### Finding a crystal with a given formation energy among crystals of space group Pm

We search 15 crystals of space group Pm for a crystal whose formation energy is −2.041 eV/atom to within 0.090 eV/atom. Each candidate is calculated separately with SevenNet-0, using SevenNet 0.13.0. From earlier calculations we already know the mean nearest-neighbour distance of every candidate, as the following table shows.

| candidate | mean nearest-neighbour distance (Å) |
|---|---|
| Ge3P2N2 | 2.0192 |
| AlInBiAs | 2.6174 |
| CaZnCd2O4 | 2.1185 |
| TiPtSiGe | 2.5697 |
| Co3RuSiGe | 2.3649 |
| Co2Pt2Si3Ge | 2.3739 |
| LaIn4Bi3O12 | 2.2181 |
| Y7InO12 | 2.2473 |
| Si2GeSnO8 | 1.8514 |
| AlGa2As2P | 2.4270 |
| Ti3Nb2Cr3N8 | 2.0581 |
| Co2Pd2Si3Ge | 2.3325 |
| Al3InO6 | 1.8456 |
| Ti3Co2NiSi2Ge | 2.4236 |
| Ni2PdPtGe4 | 2.4163 |

Earlier results for crystals of space group Pm show that those with a larger mean nearest-neighbour distance mostly have a higher formation energy, and we use this to guide the choice. First, Ni2PdPtGe4 is calculated, with a result of −0.404 eV/atom. The result lies above the target, so we pick Ti3Nb2Cr3N8, whose mean nearest-neighbour distance of 2.0581 Å is smaller. Its result is −1.034 eV/atom. The result is too high. Going to a smaller mean nearest-neighbour distance leads us to Al3InO6 (mean nearest-neighbour distance 1.8456 Å), with a result of −2.456 eV/atom. From a straight line through the two most recent results, the target corresponds to a mean nearest-neighbour distance of about 1.9076 Å. The closest remaining crystal is Si2GeSnO8 (1.8514 Å), with a result of −2.063 eV/atom. That is within the tolerance, so the search ends with this crystal.